I looked for the biaxial strain in the (001) plane at which LaSb (rock salt) has a density of 6.837 g/cm³, allowing 0.020 g/cm³ either way, and used PBEsol in GPAW for every run. The settings are limited to -3, -2, -1 and 0 %, so any run has to use one of them.

I began with a run at 0 % and got 6.457 g/cm³.

The value so far is too low. Since stretching a crystal usually lowers its density, I moved to −1 %, which gave 6.576 g/cm³.

A linear estimate from the last two runs points to about −3.2 %. I used −3 %, the closest available setting, and it gave 6.824 g/cm³.

Since this lies within the tolerance, no further runs were needed. The search took three runs in total.